Finding a crystal with a given density among crystals of space group I4/mmm

This search asks which of 11 crystals of space group I4/mmm reaches a density of 4.461 g/cm³, within 0.200 g/cm³. We use PBEsol in VASP and calculate one candidate at a time. To guide the search, we can use the mean atomic mass of each candidate, which is already known and given in the table.

| candidate | mean atomic mass (u) |
|---|---|
| CrBe12 | 12 |
| ZrV2 | 64 |
| NbH | 47 |
| LuGa2Ni2 | 86 |
| Ba4ZrTiSn2O12 | 56 |
| CdPb3Te4 | 156 |
| Ti3Cu4 | 57 |
| GdCo2Ge2 | 84 |
| Gd2TeO2 | 95 |
| Ca2CdN2 | 44 |
| Ba4As2O | 102 |

For crystals of space group I4/mmm, earlier results show that the mean atomic mass and the density mostly rise together, so that a higher mean atomic mass goes with a higher density. We used this trend to pick the next candidate.

The first candidate is Gd2TeO2, and its density comes out as 8.215 g/cm³.

The result is above the target. Following the rule of thumb, we turn to a lower mean atomic mass and try CrBe12 (12 u), which gives 2.525 g/cm³.

The last two results define a straight line, which meets the target at a mean atomic mass of about 40 u. Of the remaining candidates, Ca2CdN2 with 44 u is nearest to this, and it gives 4.347 g/cm³.

So this is the crystal that was sought, and the search ends at this point.